### Determination of the pressure at which LaCl3 (P6_3/m) attains a target density

Calculations with r2SCAN in VASP 6.6.1 were used to establish the pressure at which LaCl3 (P6_3/m) attained a density of 4.468 g/cm³, with a tolerance of 0.030 g/cm³. The grid of settings comprised 0, 2, 4, 6 and 8 GPa only.

The first run, at 0 GPa, gave 3.799 g/cm³. The result was too low. It is known that pressure raises the density. The search therefore moved to 2 GPa, and this run gave 3.993 g/cm³. The straight line through the previous two runs crossed the target at about 6.9 GPa. At 6 GPa, the setting nearest to this, the value was 4.322 g/cm³. A linear estimate from the last two runs placed the target near 7.8 GPa, so the next run was made at 8 GPa, the closest available setting. It gave 4.469 g/cm³. The result met the target of 4.468 g/cm³ within the tolerance, so no further runs were made.